Goal of this search: an in-plane stress of -3.50 GPa for FeCo3 (Cmmm), with a tolerance of 0.80 GPa. The setting varied is biaxial strain in the (001) plane. Calculations use MACE-MPA-0 in MACE. For this search, the available settings are -2.4, -1.2, +1.2 and +2.4 %. Values in between cannot be calculated.

The first run, at -2.4 %, gives -8.38 GPa. Here the result is too low. It is known that more stretching needs more tensile stress. Following this, we try +1.2 %. It yields 3.43 GPa.

A straight line through the last two runs reaches the target near -0.9 %. The closest available setting is -1.2 %. It gives -3.89 GPa. Close enough. The target of -3.50 GPa is reached, and the search ends after three runs.